## Ionisation energy target across films with (100) faces

This search looks for a crystal among 10 films with (100) faces whose ionisation energy comes to 4.3 eV, to within 0.2 eV. Each is calculated in turn with PBE+D3 in SIESTA.

For each candidate, band gap is already known from earlier calculations:

| candidate | crystal structure | film | band gap (eV) |
|---|---|---|---|
| SnO2(100) | – | 11 Å, O at the surface | 0.82 |
| LaSbO4(100) | Pbcn | 8.1 Å | 2.13 |
| SiGeO4(100) | Cmmm | 12.3 Å | 2.20 |
| AgP2(100) | P2_1/c | 11.3 Å | 1.04 |
| ZnSnO3(100) | C2/m | 19.0 Å | 0.41 |
| CaHgF4(100) | Cmmm | 10.9 Å | 1.99 |
| CdSO4(100) | Pmn2_1 | 9.9 Å | 2.55 |
| MgPbO2(100) | P4/nmm | 8.0 Å | 0.31 |
| NaZnP(100) | P4/nmm | 12.0 Å | 0.86 |
| AlGa4As4P(100) | I-4m2 | 6.0 Å | 0.33 |

Earlier results for films with (100) faces show that a larger band gap mostly comes with a higher ionisation energy. This guides the choice of candidate.

Starting with ZnSnO3(100), the ionisation energy comes out as 6.0 eV.

The result is above target, so MgPbO2(100), with a smaller band gap of 0.31 eV, is next. It gives 4.3 eV.

That matches the target of 4.3 eV, so this crystal is the answer. Search closed after two runs.